Calculations with LDA in GPAW 26.7.0 were run on 13 crystals that contain lead, one at a time, to find one whose effective electron mass reached 0.47 mₑ within 0.03 mₑ. Geometry: relaxed with r2SCAN prior to the calculations recorded here.

The table below records the minimum direct gap of the candidates, taken from earlier calculations.

```
candidate   structure  minimum direct gap (eV)
ZnPbSeS          P3m1                      1.1
CdPbSeS          Pmm2                      1.2
CsPbF3            R3c                      3.4
SrTi2PbO6      P4/mmm                      2.0
Sr2HfPbO6      P4/mmm                      1.3
ZrAl2PbO6       I-42m                      2.8
CdPbS2          P-4m2                      1.2
HfTiPb2O6       Fm-3m                      2.4
MgPbTeSe          R3m                      0.8
MgPb2TeO6       Fm-3m                      2.5
ZnPb3Se2S2         Cm                      1.3
ZnPb3Se2S2       P3m1                      1.5
Pb4Se3S         P-6m2                      1.0
```

Previous results for crystals that contain lead had shown that the effective electron mass was mostly larger where the minimum direct gap was larger. This was used to pick candidates. The search began with ZrAl2PbO6. Result: 0.94 mₑ. Since the value was too high, the next candidate needed a smaller minimum direct gap. Sr2HfPbO6, at 1.3 eV, was run and gave 0.22 mₑ. Fitting a straight line to the last two results pointed to a minimum direct gap of about 1.8 eV. Next was SrTi2PbO6, with 2.0 eV, the nearest available. Result: 0.61 mₑ. A straight line through the last two results put the target at a minimum direct gap of about 1.7 eV. Of those left, ZnPb3Se2S2 (P3m1) came nearest (1.5 eV) and gave 0.48 mₑ. The search ended with ZnPb3Se2S2 (P3m1), whose result of 0.48 mₑ met the target. Total: four runs.